The target is a volume per atom of 14.659 Å³ for Sr2WO4 (I4/mmm), within 0.020 Å³. The setting to vary is biaxial strain in the (100) plane. Each run uses r2SCAN in VASP. The settings at which a calculation may be performed are restricted to 0, +1, +2 and +3 %.

The first run is at 0 %. It gives 14.176 Å³. So far the result was too low. It is known that stretching a crystal usually gives it more volume. That pointed to +2 % as the next setting. The run gave 14.493 Å³. A straight line through the last two runs reaches the target at about +3.0 %. The nearest available setting is +3 %. It gives 14.655 Å³. The target is met within the tolerance. That ends the search after three runs.